Strain along [1-100] under uniaxial stress and the volume per atom of SiSn (wurtzite)

We seek the strain along [1-100] under uniaxial stress at which SiSn (wurtzite) has a volume per atom of 27.586 Å³, within 0.010 Å³. The answer comes from GFN1-xTB calculations in tblite 0.8.0. Only the settings -1, 0, +1 and +2 % are available for runs.

At 0 %, the first run yields 27.502 Å³.

The value so far is too low. It is known that stretching a crystal usually gives it more volume. The next run therefore used +2 % and gave 27.675 Å³.

A linear estimate from the last two runs points to about +1.0 %. We run the closest setting, +1 %, and get 27.590 Å³.

The value falls within the tolerance. The search took three runs in all.